Which of 11 indium-doped crystals has a change in volume per atom of 1.342 %, within 0.200 %? We calculate the change in volume per atom with SevenNet-0+D3(BJ) in SevenNet 0.13.0, one candidate at a time.

The table below lists the distance to the site's neighbours for every candidate, taken from earlier calculations.

```json
[
  {"candidate": "MoSeS", "crystal structure": "C2/m", "defect": "In-doped, cell of 24 atoms", "mean distance to neighbours (Å)": 2.605},
  {"candidate": "ZnCd5Se6", "crystal structure": "R3", "defect": "In-doped, cell of 24 atoms", "mean distance to neighbours (Å)": 2.660},
  {"candidate": "MgZnO2", "crystal structure": "P-4m2", "defect": "In-doped, cell of 32 atoms", "mean distance to neighbours (Å)": 2.123},
  {"candidate": "ZrSnSe4", "crystal structure": "P-3m1", "defect": "In-doped, cell of 24 atoms", "mean distance to neighbours (Å)": 2.739},
  {"candidate": "MoSe2", "crystal structure": "P6_3/mmc", "defect": "In-doped, cell of 24 atoms", "mean distance to neighbours (Å)": 2.665},
  {"candidate": "WMoS4", "crystal structure": "P-6m2", "defect": "In-doped, cell of 24 atoms", "mean distance to neighbours (Å)": 2.511},
  {"candidate": "ZrSnS4", "crystal structure": "P3m1", "defect": "In-doped, cell of 24 atoms", "mean distance to neighbours (Å)": 2.616},
  {"candidate": "AlGa2AsP2", "crystal structure": "P3m1", "defect": "In-doped, cell of 24 atoms", "mean distance to neighbours (Å)": 2.530},
  {"candidate": "SnS2", "crystal structure": "CdI2 type", "defect": "In-doped, cell of 27 atoms", "mean distance to neighbours (Å)": 2.633},
  {"candidate": "HfSiO4", "crystal structure": "F-43m", "defect": "In-doped, cell of 24 atoms", "mean distance to neighbours (Å)": 2.015},
  {"candidate": "SiGe4Sn", "crystal structure": "P3m1", "defect": "In-doped, cell of 36 atoms", "mean distance to neighbours (Å)": 2.603}
]
```

The choice of the next candidate follows a trend seen in earlier results for indium-doped crystals: a larger distance to the site's neighbours mostly comes with a smaller change in volume per atom. A first calculation, for In-doped ZrSnS4, returns 0.896 %. The value lies below the target. We therefore choose In-doped SiGe4Sn, with a smaller distance to the site's neighbours of 2.603 Å, and obtain 1.399 %. Here the result agrees with the target of 1.342 %, which identifies this crystal as the one sought.